The aim is to find, among 12 crystals of space group P1, one with a formation energy of -0.6690 eV/atom within 0.0700 eV/atom. Candidates are calculated one by one using PBEsol in SIESTA 5.4.2.

Earlier calculations give the following values of volume per atom for the candidates.

| candidate | volume per atom (Å³) |
|---|---|
| In2CdSe3S | 27.154 |
| SiGeSnO6 | 13.680 |
| MgCd2HgS4 | 24.165 |
| Y2TaNbO8 | 11.744 |
| Ni2PtRuSi2Ge2 | 13.794 |
| Si4Ge6SnPb | 24.367 |
| ZnCu2SiSe3S | 20.445 |
| Mg3ZnCd2O6 | 13.236 |
| Mg2Zn5CdO8 | 12.427 |
| In2CdSeS3 | 25.603 |
| ZnCu2SnSe3S | 22.420 |
| MgZnSn6O8 | 17.419 |

In earlier results for crystals of space group P1, crystals whose volume per atom is larger mostly have a formation energy that is higher as well. This trend steers the search. We begin with Y2TaNbO8, which gives -3.3094 eV/atom. Since the value is too low, In2CdSeS3 is tried next because of its larger volume per atom of 25.603 Å³. Its result is -0.6577 eV/atom. That matches the target within the tolerance, and the search stops.